At what biaxial strain in the (001) plane does the density of NaZnAs (P4/nmm) come to 4.479 g/cm³, within 0.007 g/cm³? Calculations with PBEsol in Quantum ESPRESSO will settle this. The calculations are limited to a fixed set of settings, namely 0, +0.75, +1.5 and +2.25 %, and no values in between are available.

The first run, at 0 %, gives 4.529 g/cm³.

The value so far is too high. Since stretching a crystal usually lowers its density, the next setting should lie on the side this indicates, and so we take +1.5 %, which gives 4.435 g/cm³.

A linear estimate from the last two runs puts the target at roughly +0.80 %. The nearest setting is +0.75 %, which gives 4.479 g/cm³.

This result is within the tolerance, so the search is finished.

The table below lists every run described above, in the order in which they were made.

\begin{tabular}{lr}
\hline
strain (\%) & density (g/cm³) \\
\hline
0 & 4.529 \\
1.5 & 4.435 \\
0.75 & 4.479 \\
\hline
\end{tabular}